For B2AsN (P-4m2), the strain along [110] under uniaxial stress is changed until the mean nearest-neighbour distance comes to 1.7947 Å, within 0.0010 Å. Method: GFN1-xTB. Program: tblite. Runs are available only at -3, -1.5, 0, +1.5 and +3 %.

The search starts at 0 %. The result is 1.7891 Å. The value is too low, and stretching a crystal usually moves its atoms apart. So +3 % comes next. It gives 1.8018 Å.

The last two runs, joined by a straight line, point to about +1.3 %. The closest available setting is +1.5 %, which gives 1.7953 Å. That is close enough to 1.7947 Å. Search done after three runs.

The runs above are collected in the following table, oldest first.

| strain (%) | mean nearest-neighbour distance (Å) |
|---|---|
| 0 | 1.7891 |
| 3 | 1.8018 |
| 1.5 | 1.7953 |